Finding the pressure that gives TiNbSiGe (Pmmm) a set density

At which pressure does the density of TiNbSiGe (Pmmm) come to 6.73 g/cm³? We accept results within 0.04 g/cm³. The calculations use PBEsol in VASP 6.6.1. The runs are limited to 0, 2.5, 5 and 10 GPa.

We begin with a run at 0 GPa. It gives 6.44 g/cm³. The result was too low, so the setting had to change. From physics, pressure raises the density. This points to 2.5 GPa, which gave 6.55 g/cm³. The last two runs give a linear estimate of about 6.6 GPa. The nearest available setting is 5 GPa. It gives 6.65 g/cm³. The last step went the right way, but not far enough. So we go further, to 10 GPa. This gives 6.84 g/cm³. 5 GPa and 10 GPa are neighbouring settings. Their results enclose the target of 6.73 g/cm³. Still, both miss the tolerance. The nearer result is for 5 GPa, at 6.65 g/cm³. A straight line between them meets the target at about 7.1 GPa.